For PtMo (Pmma), the strain along [001] under uniaxial stress is varied until the density equals 15.972 g/cm³ within 0.008 g/cm³. Each run uses r2SCAN in the unnamed code. The available settings are restricted to -1, -0.5, 0, +0.5 and +1 %.

Run 1 is made at +1 %. Result: 15.892 g/cm³.

With the result too low, the search turns to the side indicated by physics: stretching a crystal usually lowers its density. Accordingly, 0 % is run next and returns 15.974 g/cm³.

This meets the target of 15.972 g/cm³ within the tolerance, and the search is complete after two runs.

By interpolation, the value would equal 15.972 g/cm³ exactly at about +0.024 %.